To find the share of Ta replaced by V at which TaB2 (P6/mmm) has a transverse speed of sound of 4.1 km/s (within 0.1 km/s), I ran a series of PBEsol calculations in Quantum ESPRESSO. No settings other than 0, 33.3, 66.7 and 100 % can be used for the runs.

At 33.3 %, the calculation gives 4.7 km/s. Because the result is too high and the trend is not yet known, I ran a second calculation at 100 %. The result was 7.0 km/s. The direction was wrong, so I tried 0 % on the other side instead, which gave 4.1 km/s. That is close enough to the target of 4.1 km/s, and the search concludes after three runs.

The full set of runs, in the order in which they were carried out, is given below.

| share replaced (%) | transverse speed of sound (km/s) |
|---|---|
| 33.3 | 4.7 |
| 100 | 7.0 |
| 0 | 4.1 |